Si5Ge6Pb (P3m1): finding the strain along [0001] under uniaxial stress that gives a chosen volume per atom

For Si5Ge6Pb (P3m1), the volume per atom depends on the strain along [0001] under uniaxial stress. Runs with SevenNet-l3i5 in SevenNet are used to find where it equals 23.693 Å³, within 0.020 Å³. Only the settings -2, -1, 0, +1 and +2 % can be computed.

A first calculation at -1 % gives 23.513 Å³. At this stage the value is too low. Because stretching a crystal usually gives it more volume, the search moves to +1 %. The result is 23.700 Å³. The result falls within the tolerance around the target. The search is complete after two runs.